**The pressure at which Fe3Si (Fm-3m) reaches a target lattice parameter a**

Using PBEsol in GPAW 26.7.0, we determine the pressure at which Fe3Si (Fm-3m) attains a lattice parameter a of 5.500 Å, to within 0.007 Å. We compute this quantity only at 0, 5, 10 and 20 GPa.

The search begins at 0 GPa, which yields 5.553 Å. The value so far is too high. Since pressure usually shortens the lattice parameters, the next run uses 10 GPa, which gives 5.478 Å. A linear estimate from the last two runs puts the target near 7.1 GPa, so we run at 5 GPa, the closest available setting, and obtain 5.514 Å. Between 5 GPa and 10 GPa, two adjacent settings, the result passes through the target of 5.500 Å without either run landing within the tolerance. The better of the two is 5 GPa, at 5.514 Å. A linear estimate puts the crossing at roughly 6.9 GPa.